## Selection of a crystal with a prescribed change in volume per atom from selenium-doped crystals

Calculations with PBEsol in VASP are used to find, among 12 selenium-doped crystals, one whose change in volume per atom equals −0.952 % within 0.200 %. One candidate is calculated at a time. Earlier calculations give the following values of distance to the site's neighbours for the candidates.

```
candidate   crystal structure                      defect  mean distance to neighbours (Å)
LiInAsCl                  R3m  Se-doped, cell of 28 atoms                             2.50
AlB3Sb2P2                Cmm2  Se-doped, cell of 32 atoms                             2.45
Al2In4Sb5P               P3m1  Se-doped, cell of 36 atoms                             2.70
AlGa2As3                 P3m1  Se-doped, cell of 24 atoms                             2.56
LaTaN2O                  Fmmm  Se-doped, cell of 30 atoms                             2.41
AlGa3In2N6               P3m1  Se-doped, cell of 48 atoms                             2.42
Cu3AsS4                 P-43m  Se-doped, cell of 32 atoms                             2.39
RbYSO                    Pmm2  Se-doped, cell of 32 atoms                             2.71
Cd3HgTe4                P-43m  Se-doped, cell of 32 atoms                             2.68
PbTe                rock salt  Se-doped, cell of 32 atoms                             3.13
Na2CuP                   Cmcm  Se-doped, cell of 32 atoms                             2.34
LiSbTe2               P-42_1m  Se-doped, cell of 32 atoms                             2.78
```

In earlier results for selenium-doped crystals, the change in volume per atom was mostly smaller when the distance to the site's neighbours was larger. This tendency is used to select among the candidates.

The first candidate is Se-doped LaTaN2O, with a change in volume per atom of 4.319 %. To bring the result down, a crystal with a larger distance to the site's neighbours is chosen, namely Se-doped PbTe at 3.13 Å, and it yields −0.884 %. With this result the target of −0.952 % is met within the tolerance, and this crystal is therefore the answer.